We seek the pressure at which MoO2 (P4_2/mnm) has a density of 6.149 g/cm³, within 0.020 g/cm³. The calculations use PBE in the unnamed plane-wave code. Only the following settings can be computed: 0, 3, 6 and 9 GPa.

At 0 GPa, the first run yields 6.100 g/cm³.

The value so far is too low. We know that pressure raises the density. The next setting is therefore 3 GPa. It gives 6.178 g/cm³. No available setting meets the target of 6.149 g/cm³. It falls between the results for 0 GPa and 3 GPa. These two settings are neighbours. Neither is close enough. The nearer one is 3 GPa at 6.178 g/cm³. Linear interpolation puts the target near 1.9 GPa.